To find a crystal among 11 crystals of three elements with a density of 4.4 g/cm³, within 0.2 g/cm³, the candidates were calculated one by one with MACE-MPA-0, using MACE 0.3.16. The mean atomic mass of each candidate was already known and is listed in the following table.

| candidate | structure | mean atomic mass (u) |
|---|---|---|
| HfSi2N4 | Cc | 41.53 |
| MnCoSn2 | P2/m | 87.82 |
| Al2CoPt | P4/mmm | 76.99 |
| WMo2Si6 | Immm | 60.47 |
| Co2SiGe | Pmn2_1 | 54.65 |
| AlAsO4 | I-4 | 27.65 |
| Ca2FeH6 | Fm-3m | 15.78 |
| GaB3P4 | P-43m | 28.26 |
| BaTaO3 | cubic perovskite | 73.26 |
| MgMnTe2 | P-4m2 | 83.61 |
| Ni7PdSi8 | Pm | 46.37 |

The choice was guided by earlier results for crystals of three elements, in which a higher mean atomic mass mostly went with a higher density.

First, Al2CoPt was calculated, with a result of 9.7 g/cm³.

As the result lay above the target, AlAsO4 was taken next for its lower mean atomic mass of 27.65 u, and it gave 2.6 g/cm³.

Based on a linear estimate from the last two results, the target corresponded to a mean atomic mass of about 40.16 u. Next came HfSi2N4, the nearest remaining candidate (41.53 u), which gave 6.3 g/cm³.

A linear estimate from the last two results put the target near a mean atomic mass of 34.40 u. The closest remaining candidate was GaB3P4 (28.26 u), which gave 3.5 g/cm³.

The search ended without a match. Based on the results and the rule that guided the search, the wanted crystal should have had a mean atomic mass between 28.26 u and 41.53 u, but none of the untried candidates fell in that range. The closest result was that of GaB3P4, at 3.5 g/cm³.